**Searching among crystals of space group Pm that contain nitrogen for a wanted longitudinal speed of sound**

In this part I wanted to find out which of 9 crystals of space group Pm that contain nitrogen has a longitudinal speed of sound of 8.87 km/s, within 0.10 km/s. I calculated the longitudinal speed of sound for one candidate at a time with PET-OMat-S in UPET 0.3.1.

The table below lists the mean atomic mass of each candidate, which was already known.

| candidate | mean atomic mass (u) |
|---|---|
| ScAlB2N4 | 18.7 |
| Al3GaP2N2 | 30.1 |
| AlIn7AsN7 | 62.7 |
| HfMoN | 96.1 |
| ScAlIn2N4 | 44.7 |
| ScAl2GaN4 | 28.1 |
| HfSn2N4 | 67.4 |
| Ta2WCN2 | 97.6 |
| YScAlGaN4 | 35.8 |

For crystals of space group Pm that contain nitrogen, earlier results suggest that the longitudinal speed of sound is mostly lower when the mean atomic mass is higher. I used this rule to pick candidates.

The first candidate I calculated was Al3GaP2N2, and its longitudinal speed of sound came out as 7.91 km/s. To bring the result up, I went to ScAlB2N4, which has a lower mean atomic mass (18.7 u). Its result was 8.81 km/s. That meets the target of 8.87 km/s within the tolerance, so this is the crystal I wanted, found after two runs.